Setting the shear strain between [110] and [001] to reach a target mean nearest-neighbour distance in ZnS (zinc blende)

This section finds the shear strain between [110] and [001] that gives ZnS (zinc blende) a mean nearest-neighbour distance of 2.3209 Å, within 0.0008 Å. All runs used PBEsol as implemented in VASP 6.6.1. Only 0, +2.25, +4.5 and +6.75 % are available as settings for the runs.

A first calculation at +2.25 % yields 2.3140 Å. Too low. The next run, at +6.75 %, shows which way to go: it gives 2.3036 Å. A straight line through the last two runs reaches the target at about −0.7 %. The nearest available setting is 0 %, which gives 2.3204 Å. This is within the tolerance, and the search ends.